We want to find the biaxial strain in the (0001) plane at which the volume per atom of InSb (wurtzite) comes to 36.4 Å³, to within 0.1 Å³, and use PBE calculations in CP2K for this purpose. Runs exist for -1.6, -0.8, 0, +0.8 and +1.6 % and for no other settings, so the question has to be answered on this grid.

At 0 %, the starting point, the result is 36.9 Å³. Our current result is too high. We know from physics that stretching a crystal usually gives it more volume. This points to -1.6 % as the next setting, and the calculation gives 36.0 Å³. Drawing a straight line through the last two results, we expect the target near -0.89 %. We run the closest available setting, -0.8 %, and obtain 36.4 Å³. With this value inside the tolerance, the search is complete after three runs.